The question is which of 11 crystals that contain thulium has a degree of spin polarisation near the Fermi level of 91 %, within 1 %. The degree of spin polarisation near the Fermi level is calculated with PBEsol in VASP, one candidate at a time. Input data: the mean nearest-neighbour distance of each candidate, from earlier calculations.

```
candidate              mean nearest-neighbour distance (Å)
TmCd (CsCl type)                                     3.204
TmInFe2 (Heusler)                                    2.766
TmNiSb (half-Heusler)                                2.711
TmAs (rock salt)                                     2.856
TmNiP (half-Heusler)                                 2.534
TmNiAs (half-Heusler)                                2.595
TmZn (CsCl type)                                     3.033
TmP (rock salt)                                      2.767
TmNiBi (half-Heusler)                                2.768
TmInAg2 (Heusler)                                    2.983
TmInCu2 (Heusler)                                    2.827
```

Earlier results for crystals that contain thulium show a trend. Those with a larger mean nearest-neighbour distance mostly have a lower degree of spin polarisation near the Fermi level. This guides the choice of candidates.

First, TmNiBi is tried. Its degree of spin polarisation near the Fermi level is 88 %. Too low. The next pick is TmNiSb, whose mean nearest-neighbour distance is smaller, at 2.711 Å. It gives 89 %. A linear estimate from the last two results gives a mean nearest-neighbour distance of about 2.597 Å. The closest remaining candidate is TmNiAs, with 2.595 Å. Its result is 91 %. This crystal is the one sought. The search ends after three runs.